**Searching films that contain magnesium for a target surface energy**

The question is which of 15 films that contain magnesium has a surface energy of 1.52 J/m² within 0.08 J/m². To answer it, we calculate the surface energy with PET-OMat-S+D3(BJ) in UPET 0.3.1, taking the candidates one by one. From earlier calculations we already know the mean nearest-neighbour distance of each candidate, as listed in the following table.

| candidate | crystal structure | film | mean nearest-neighbour distance (Å) |
|---|---|---|---|
| MgTa2O6(001) | P4_2/mnm | 13.8 Å | 1.94 |
| Mg2Zn3SnSe3S3(10-10) | P31m | 12.1 Å | 2.42 |
| MgCd4TeS4(100) | I-4m2 | 6.4 Å | 2.51 |
| Mg2CdO3(110) | I4/mmm | 4.4 Å | 2.12 |
| MgSiO3(100) | C2/m | 20.7 Å | 1.78 |
| MgSb2O6(100) | P4_2/mnm | 7.1 Å | 1.97 |
| CaMg2Bi2(0001) | P-3m1 | 7.6 Å | 2.91 |
| MgCdSe2(11-20) | P3m1 | 8.6 Å | 2.56 |
| Mg4TeSe3(010) | Cm | 10.8 Å | 2.56 |
| MgZn3O4(11-20) | P3m1 | 6.5 Å | 1.92 |
| MgO(001) | rock salt | 4.2 Å | 2.11 |
| MgSiN2(010) | Pna2_1 | 12.9 Å | 1.80 |
| Mg3Se2S(10-10) | P-3m1 | 13.1 Å | 2.53 |
| MgZn2S3(11-20) | R3m | 5.8 Å | 2.30 |
| MgZnCd3Te5(11-20) | R3m | 9.0 Å | 2.73 |

Within films that contain magnesium, earlier results show that a lower surface energy is mostly found together with a larger mean nearest-neighbour distance, and we let this guide the choice.

For the first candidate, CaMg2Bi2(0001), the surface energy comes to 0.70 J/m².

As the last result is too low, we pick MgCd4TeS4(100), whose mean nearest-neighbour distance of 2.51 Å is smaller, and find 0.55 J/m².

Against the rule of thumb, the result for MgCd4TeS4(100) moved away from the target, so the mean nearest-neighbour distance alone does not settle the matter. We proceed with the next step. To raise the result, a candidate with a smaller mean nearest-neighbour distance is selected: MgSb2O6(100) (1.97 Å), giving 1.53 J/m².

Since this is within the tolerance of the target, this crystal is the one we were looking for.